The biaxial strain in the (001) plane is varied until the band gap of CsSrBr3 (Pnma) lies within 0.006 eV of 4.241 eV. The band gap is obtained with PBE in CP2K. Only the settings 0, +1, +2 and +3 % are available for calculation.

At 0 %, the first run yields 4.359 eV. A value that is too high at the end of the range leaves only one direction open. This was the case for the first run. The next run used +2 %. The calculation gave 4.297 eV.

A linear estimate from the last two runs places the target near +3.8 %. The run at +3 %, the nearest available setting, gives 4.240 eV. The target is met within the tolerance. The search ends with this run.